Searching crystals of the Cu3Au type that contain nickel for a desired Debye temperature

Among 11 crystals of the Cu3Au type that contain nickel, we look for one with a Debye temperature of 232.0 K, within 10.0 K, calculating the Debye temperature with r2SCAN in VASP for one candidate at a time. For guidance we list the known mean atomic mass of each candidate:

| candidate | mean atomic mass (u) |
|---|---|
| Ni3Si | 51.0 |
| ScNi3 | 55.3 |
| NiCu3 | 62.3 |
| Cd3Ni | 99.0 |
| NiAg3 | 95.6 |
| CoNi3 | 58.8 |
| NiAu3 | 162.4 |
| FeNi3 | 58.0 |
| Mg3Ni | 32.9 |
| Ni3Au | 93.3 |
| NiHg3 | 165.1 |

Earlier results for crystals of the Cu3Au type that contain nickel show that those with a higher mean atomic mass mostly have a lower Debye temperature, and we use this to guide the choice among them. First in line is NiAu3. Its Debye temperature is 148.9 K. The value lies below the target, so we move to Cd3Ni, whose lower mean atomic mass of 99.0 u should help. It gives 226.6 K. This is close enough to 232.0 K to satisfy the tolerance, and we take this crystal as the result.